Locating a target density for Cd7SeS6 (R3m) by scanning the biaxial strain in the (0001) plane

The target is a density of 4.67 g/cm³ (within 0.01 g/cm³) for Cd7SeS6 (R3m). Calculations with PW91 in SIESTA locate the required biaxial strain in the (0001) plane. Within this study, simulations are restricted to -1.5, -1, -0.5 and 0 %.

The first run, at -1.5 %, gives 4.76 g/cm³. At this stage the result is too high. It is known that stretching a crystal usually lowers its density. The search therefore moves to -0.5 %, which yields 4.71 g/cm³. A straight line through the last two runs reaches the target near +0.30 %. The nearest available setting, 0 %, gives 4.68 g/cm³. Agreement with the target of 4.67 g/cm³ is within the tolerance, which concludes the search after three runs.